At which share of O replaced by F does the lattice parameter c of SnO2 (rutile) reach 3.4043 Å, within 0.0080 Å? This was determined by PBE calculations in VASP. Calculations are available only at 0, 6.25, 12.5 and 25 %.

The search begins at 0 %, where the result is 3.2428 Å. The value from the first run, taken at an end of the range, was too low. Since the search cannot go further in that direction, it proceeds to 6.25 %, where the value is 3.2836 Å. Fitting a straight line to the two most recent points suggests about 24.7 %. The closest setting that can be used is 25 %, where the result is 3.4015 Å. This result is close enough to the target, within the stated tolerance, and the search ends at this point.

The table below lists each run described above, in the sequence in which it was performed.

```
share replaced (%)   c (Å)
0                   3.2428
6.25                3.2836
25                  3.4015
```